## Screening crystals that contain zinc for a target elastic constant C12

The question is which of 14 crystals that contain zinc has an elastic constant C12 of 139.8 GPa, within 4.0 GPa. The elastic constant C12 is calculated for one candidate at a time with PBEsol in SIESTA.

Each candidate's volume per atom, known from earlier calculations, appears in the following table.

```
candidate    structure  volume per atom (Å³)
ZnCdCl4            I-4                27.387
ZnO           P4_2/mnm                12.450
SrZnAu5          I-4m2                19.240
TiZn3       Cu3Au type                14.170
ZnO        zinc blende                11.716
NbZn3       Cu3Au type                14.430
MgZnNF           P-6m2                11.925
ZnTe            P6_422                25.990
ZnWN2         P6_3/mmc                 9.808
ZnHg2S3           P3m1                22.949
ZnO          rock salt                 9.547
Lu2ZnS4         spinel                22.114
MnZn         CsCl type                12.582
ZnPbTe2           R-3m                28.282
```

In earlier results for crystals that contain zinc, the elastic constant C12 is mostly lower where the volume per atom is larger. This is used to choose the next candidate.

A first calculation, for TiZn3, yields an elastic constant C12 of 112.5 GPa. Too low. Next comes ZnWN2, whose volume per atom is smaller, at 9.808 Å³, and its result is 213.1 GPa. Linear estimation from the last two results suggests a volume per atom of about 12.986 Å³. With 12.582 Å³, MnZn is the nearest candidate left. It yields 109.8 GPa. A straight line through the last two results puts the target at a volume per atom of about 11.776 Å³. Of those left, ZnO (zinc blende) comes nearest (11.716 Å³), and it gives 139.4 GPa. Its value matches the target of 139.8 GPa within the tolerance, so the search ends here.